# ThS2 (Pnma): thickness of a film with (001) faces needed for a chosen surface energy

For ThS2 (Pnma), the thickness of a film with (001) faces is varied until the surface energy is 0.732 J/m² within 0.003 J/m². Each run is a PBEsol calculation in VASP. Possible settings: 4.3, 8.6, 12.8 and 17.1 Å only.

Run one is at 4.3 Å and gives 0.339 J/m². Since the first run was at the end of the range and already came out too low, the search can move in one direction only. 8.6 Å gives 0.661 J/m². The last change moved toward the target without reaching it, so 12.8 Å is next and gives 0.724 J/m². The last step went the right way but not far enough, so the next run is at 17.1 Å, further on. It gives 0.731 J/m². This is within the tolerance, so the search ends.